This report covers a search for the pressure that gives Na2MgC2O6 (R-3) a band gap of 5.339 eV within 0.006 eV, based on r2SCAN calculations in the unnamed plane-wave code. Runs can only be made at the following settings: 0, 2.5, 5 and 7.5 GPa.

The initial calculation is made at 7.5 GPa and returns 5.383 eV.

Setting 5 GPa was chosen next. The first run, at the end of the available range, had given a value above the target, which leaves only settings on one side. The run with 5 GPa gives 5.352 eV.

Not far enough yet. At 2.5 GPa, further along, the value is 5.320 eV.

No available setting meets the target. Settings 2.5 GPa and 5 GPa are adjacent and bracket 5.339 eV, yet both miss it by more than the tolerance. Closest result: 5 GPa, with 5.352 eV. A straight line between the two results crosses the target near 4.0 GPa.

The following table records each of the runs above in the sequence in which they were made.

```
pressure (GPa)	band gap (eV)
7.5	5.383
5	5.352
2.5	5.320
```